We seek, among 11 crystals of space group R3m, one with an effective hole mass of 0.45 mₑ (tolerance 0.02 mₑ). Candidates are calculated one by one with HSE06 in VASP 6.6.1.

The following table lists the band gap for each candidate, taken from earlier calculations.

```
candidate	band gap (eV)
Li3NbTe3Se	2.32
ZnAlPS	3.05
GeTe	0.75
Sn4Se7S	1.14
ZnAl4As4Se	2.18
AlGa3Sb3P	0.69
SnSiO3	1.84
Al3GaSb3P	1.03
Ge3PbTe4	0.87
AgSbSeS	0.52
InBN2	2.05
```

Earlier results for crystals of space group R3m show that those with a larger band gap mostly have a larger effective hole mass. This guides the choice.

First, Li3NbTe3Se: 1.07 mₑ.

The result is too high, so a crystal with a smaller band gap comes next: AgSbSeS, with a band gap of 0.52 eV. It gives 0.24 mₑ.

A straight line through the last two results puts the target at a band gap of about 0.98 eV. Of those left, Al3GaSb3P is nearest (1.03 eV) and gives 0.20 mₑ.

Against expectation, Al3GaSb3P moved away from the target. The band gap is therefore not decisive on its own. The search continues. Since the value falls short of the target, we choose a larger band gap: SnSiO3 (1.84 eV), which gives 0.45 mₑ.

This is the crystal we were looking for, so the search ends here.